The task is to find the biaxial strain in the (0001) plane at which MgGeN2 (R3m) has a density of 4.30 g/cm³, to within 0.01 g/cm³. The calculations use PBEsol in VASP 6.6.1. The runs were limited to -1.6, -0.8, 0, +0.8 and +1.6 %, and any answer has to be chosen from among these settings.

The search starts at +0.8 %, and the value there is 4.28 g/cm³. The value so far is too low. Since stretching a crystal usually lowers its density, the next setting to try is 0 %, which gives 4.33 g/cm³. Between 0 % and +0.8 %, two adjacent settings, the computed value passes 4.30 g/cm³, but neither result is within the tolerance. +0.8 % is the closer one, with 4.28 g/cm³. Interpolating linearly, the target would be reached at about +0.48 %.